### Basal-plane product of resistivity and mean free path of La (fcc) as a function of biaxial strain in the (001) plane

The biaxial strain in the (001) plane at which the basal-plane product of resistivity and mean free path of La (fcc) equals 6.86 ×10⁻¹⁶ Ω m², to within 0.01 ×10⁻¹⁶ Ω m², is found by calculations in VASP 6.6.1 with PBEsol. The set of settings for which results can be obtained is limited to -2, -1, +1 and +2 %.

The search begins at -2 %, where the value is 6.82 ×10⁻¹⁶ Ω m². The first run used a setting at one end of the range, and its value was too low. Only settings on one side remain, so the next run uses +1 %. It gives 7.08 ×10⁻¹⁶ Ω m². The target is enclosed by the runs at -2 % and +1 %. At -1 %, between them, the value is 6.85 ×10⁻¹⁶ Ω m². The result lies within the tolerance, and the search stops here, after three runs.